Screening crystals that contain silicon for a given longitudinal speed of sound

Among 10 crystals that contain silicon, I looked for one with a longitudinal speed of sound of 7.9 km/s (within 0.1 km/s), calculating candidates one by one with optB88-vdW in SIESTA. The mean atomic mass is already known for all candidates:

| candidate | mean atomic mass (u) |
|---|---|
| ZnSiN2 (R-3m) | 30 |
| Mg2Si (antifluorite) | 26 |
| NiSi (Pmmn) | 43 |
| SiGe2Sn (P-4m2) | 73 |
| Si2CO6 (C2) | 18 |
| Mg4SiPbO8 (F-43m) | 33 |
| SiO2 (P4_2/mnm) | 20 |
| PtSi (P4/nmm) | 112 |
| Mg4SiSnO8 (F-43m) | 27 |
| CoSi2 (fluorite) | 38 |

Earlier results for crystals that contain silicon show that those with a higher mean atomic mass mostly have a lower longitudinal speed of sound, and this is used to guide the choice of candidates. The first candidate is SiO2, with a calculated longitudinal speed of sound of 11.3 km/s. That is too high, so the next candidate should have a higher mean atomic mass: SiGe2Sn, at 73 u. It gave 4.8 km/s. A linear estimate from the last two points places the target near a mean atomic mass of 48 u. The closest remaining candidate is NiSi, at 43 u, which yielded 6.0 km/s. Too low, so Mg2Si was next, as its mean atomic mass of 26 u is lower. The result was 7.9 km/s. That matches the target of 7.9 km/s, so this crystal is the one looked for.